### Determination of the biaxial strain in the (0001) plane at which ZrB2 (P6/mmm) attains a specified volume per atom

For ZrB2 (P6/mmm), the biaxial strain in the (0001) plane is to be found at which the volume per atom equals 10.13 Å³ within 0.03 Å³. Runs are made with PBE in VASP 6.6.1. The available settings are restricted to -3.6, -2.4, -1.2 and 0 %.

The initial run is carried out at 0 % and gives 10.29 Å³. A value that is too high has been obtained up to this point. Given that stretching a crystal usually gives it more volume, the next run is made at -2.4 %. The result is 9.94 Å³.

A straight line through the last two runs reaches the target at about -1.1 %. The nearest available setting, -1.2 %, gives 10.11 Å³. The tolerance is met, and no further runs are needed. In all, three runs were made.